## A target elastic constant C11 among crystals of space group Pm-3m that contain carbon

The aim is to find, among 12 crystals of space group Pm-3m that contain carbon, one with an elastic constant C11 of 112.9 GPa, within 20.0 GPa. Candidates are calculated one after another with PET-OMat-S in UPET 0.3.1. Earlier calculations give the volume per atom for each candidate, as listed below.

| candidate | volume per atom (Å³) |
|---|---|
| ZnNi3C | 10.6 |
| Mn3InC | 12.0 |
| AlFe3C | 10.4 |
| Ti3CdC | 15.3 |
| HfTa3C4 | 11.5 |
| GaFe3C | 10.5 |
| MgMn3C | 11.8 |
| InFe3C | 11.4 |
| V4C3N | 9.0 |
| Sc3PbC | 19.0 |
| Lu3TlC | 21.8 |
| Ca3SeC | 24.3 |

The search relies on a trend seen in earlier results for crystals of space group Pm-3m that contain carbon. Those with a larger volume per atom mostly have a lower elastic constant C11.

1. The first candidate is GaFe3C. Its elastic constant C11 comes out as 416.2 GPa.
2. Too high. The search moves to a larger volume per atom and takes Lu3TlC (21.8 Å³). Its result is 201.9 GPa.
3. The result is above the target. A crystal with a larger volume per atom is next, Ca3SeC at 24.3 Å³, and it gives 123.4 GPa.

That matches the target of 112.9 GPa, so this is the crystal sought. The search stops here.